The aim is to identify, among 13 crystals of space group R3m, one with a Young's modulus of 248.9 GPa within 8.0 GPa. The candidates are calculated one after the other with PET-MAD-S 1.6 in UPET.

Earlier calculations provide the mean nearest-neighbour distance for every candidate. These values are collected in the following table.

\begin{tabular}{lr}
\hline
candidate & mean nearest-neighbour distance (Å) \\
\hline
CdGeN2 & 1.924 \\
CdCu4S5 & 2.275 \\
Zr2Si3GeN8 & 1.912 \\
In4P3N & 2.402 \\
Si6SnPb & 2.453 \\
PdPtTe2 & 2.615 \\
Zn5TeS4 & 2.356 \\
HfWMoC2 & 2.156 \\
Al3In4P7 & 2.439 \\
Al8SbAs3P4 & 2.411 \\
GeSn2Pb & 2.736 \\
CdSiAs2 & 2.406 \\
Mg2Zn3Se2S3 & 2.396 \\
\hline
\end{tabular}

The choice is guided by a trend seen in earlier results for crystals of space group R3m: among them, a larger mean nearest-neighbour distance mostly goes with a lower Young's modulus.

1. A value of 87.4 GPa results for In4P3N, the first candidate.
2. To raise the result, a crystal with a smaller mean nearest-neighbour distance is required, and CdGeN2, with 1.924 Å, is selected. It gives 136.3 GPa.
3. A crystal with a smaller mean nearest-neighbour distance is needed because the last value is too low. The choice falls on Zr2Si3GeN8 (mean nearest-neighbour distance 1.912 Å), which gives 246.8 GPa.

This crystal meets the target of 248.9 GPa within the tolerance and is thus the one that was sought. The search required three runs.